Search among crystals that contain sulfur for a crystal with a given density

Calculations with HSE06 in the unnamed code were run on one candidate at a time to find which of 10 crystals that contain sulfur had a density of 4.884 g/cm³, within 0.060 g/cm³. The table below gives the known mean atomic mass of each candidate.

| candidate | mean atomic mass (u) |
|---|---|
| CdCu2SnSeS3 (Cm) | 67 |
| CdCu2SiSe2S2 (Fmm2) | 61 |
| SiS2 (C222_1) | 31 |
| CdAg2PbTeS3 (Cm) | 95 |
| Sn4Se7S (R3m) | 88 |
| IrS2 (rutile) | 85 |
| Al2W2S7O (Imm2) | 55 |
| AlWS4 (Cmmm) | 57 |
| AlCdAsS (R3m) | 62 |
| GaCuTeS (Cc) | 73 |

For crystals that contain sulfur, earlier results indicated that density mostly rose with mean atomic mass, with a higher mean atomic mass giving a higher density. Candidates were chosen accordingly.

The first calculation, for Sn4Se7S, gave 5.495 g/cm³.

Since the last result exceeded the target, IrS2 was tried next, as its mean atomic mass of 85 u was lower. It gave 8.207 g/cm³.

Against the rule of thumb, the value for IrS2 lay further from the target, so mean atomic mass was not all that counted. More candidates followed. To bring the value down toward the target, Al2W2S7O was taken next for its lower mean atomic mass of 55 u. The result was 4.902 g/cm³.

Its result lay close enough to the target of 4.884 g/cm³, so this was the crystal that was looked for.